**The share of Al replaced by In that gives AlN (rock salt) a chosen volume per atom**

The search varies the share of Al replaced by In until the volume per atom of AlN (rock salt) matches 9.9 Å³ within 0.2 Å³, using PET-OMat-S in UPET. Only the settings 0, 25, 50, 75 and 100 % are available for this search.

At 0 %, the first calculation gives 8.4 Å³. The first result, from a setting at the end of the range, lies below the target. The remaining settings all lie on one side, and the search picks 25 % from them. This run returns 9.8 Å³. With this result inside the tolerance, the search concludes after two runs.